### Finding the strain along [010] under uniaxial stress that sets the transverse strain of ZrTa2W3C6 (Cm)

The task is to find the strain along [010] under uniaxial stress at which ZrTa2W3C6 (Cm) has a transverse strain of 0.49 %, within 0.05 %. Each trial is a PBE calculation in VASP 6.6.1. Only the settings -1.6, -0.8, +0.8 and +1.6 % can be computed. Intermediate values are not available.

The first run, at +1.6 %, gives -0.48 %. Our value is too low at this stage. Since a crystal that is stretched in one direction usually shrinks across it, the next setting to try is -0.8 %, and it gives 0.26 %.

The straight line through the last pair of points crosses the target at about -1.55 %, so the next run is at -1.6 %, the nearest setting. It yields 0.50 %. This is within the tolerance, so the search stops here.